The task is to find which of 9 crystals of space group P-4m2 has a density of 3.672 g/cm³, to within 0.200 g/cm³. Calculations with PET-OMat-S in UPET 0.3.1 give the density of one candidate at a time.

Each candidate's mean atomic mass is known in advance, as the following table shows.

```
candidate   mean atomic mass (u)
Mn3Co3Sn2                     72
Ca2ZrMnBi4                   133
LiAuPbN2                      88
LuMgZn3In3                    92
Mn4Co2SiGe                    55
Cu3SnO                        65
TiNbAl3Cu3                    52
AlBP2                         25
NiPd2PtSi2                    87
```

Earlier results indicate that, within crystals of space group P-4m2, the density is mostly higher where the mean atomic mass is higher. This trend guides the selection.

The first candidate is LiAuPbN2, and its density is 9.351 g/cm³.

The value lies above the target, and AlBP2, with a lower mean atomic mass of 25 u, comes next. The calculation yields 2.581 g/cm³.

The result falls short of the target. We turn to a crystal with a higher mean atomic mass, TiNbAl3Cu3 with 52 u, and obtain 5.835 g/cm³.

This search ends without success. Judging by the guiding rule and the results to date, the wanted crystal should show a mean atomic mass from 25 u to 52 u. The candidates not yet tried all lie outside that interval. The closest value comes from AlBP2: 2.581 g/cm³.